The question was what pressure brings the lattice parameter a of TaVO5 (Pm) to 3.758 Å, give or take 0.004 Å. I searched for the answer with r2SCAN in the unnamed code. The settings available to me are 0, 1.5, 3 and 4.5 GPa, and nothing in between.

Starting at 0 GPa, I got a value of 3.790 Å. The last result was too high, and since pressure usually shortens the lattice parameters, 1.5 GPa was the sensible next setting. That run gave 3.769 Å. That moved toward the target, though not enough. I continued to 4.5 GPa and got 3.731 Å. From a linear estimate based on the last two results, the target should lie near 2.4 GPa. I ran the closest available setting, 3 GPa, and got 3.749 Å. I ended without a setting that works. 1.5 GPa and 3 GPa are adjacent settings whose results bracket 3.758 Å, yet both miss the tolerance. 3 GPa comes closest at 3.749 Å, and interpolating linearly puts the target near 2.3 GPa.